We search among 12 crystals that contain tellurium for one with a density of 2.1 g/cm³ within 0.2 g/cm³, computing one candidate after the other with HSE06+D3 in VASP 6.6.1.

The candidates and their known mean atomic masses:

| candidate | structure | mean atomic mass (u) |
|---|---|---|
| Bi3Sb3Te3Se4S2 | P1 | 117.00 |
| P2Te2S | R-3m | 69.84 |
| SiTeS | Ima2 | 62.58 |
| TeH5C5N3 | P-1 | 16.77 |
| Sb2TeSe2 | R3m | 105.81 |
| Bi2TeSe2 | R-3m | 140.70 |
| Mg2Sc2Te2S3 | P-3m1 | 54.43 |
| YSiTe3 | P-31m | 99.96 |
| TeH4CN2 | Pnma | 21.46 |
| Sb2Te2Se | P-1 | 115.54 |
| TeCO | R3m | 51.87 |
| ScSiTe3 | P-31m | 91.17 |

Earlier results for crystals that contain tellurium show that those with a higher mean atomic mass mostly have a higher density. We use this to guide the choice.

First we compute Mg2Sc2Te2S3 and find a density of 3.5 g/cm³. The value lies above the target, so the next candidate has a lower mean atomic mass: TeH4CN2 at 21.46 u, giving 2.5 g/cm³. Too high, so we turn to a lower mean atomic mass and pick TeH5C5N3 (16.77 u). The result is 2.2 g/cm³. With this the target 2.1 g/cm³ is reached, and this crystal is our answer. The search uses three runs.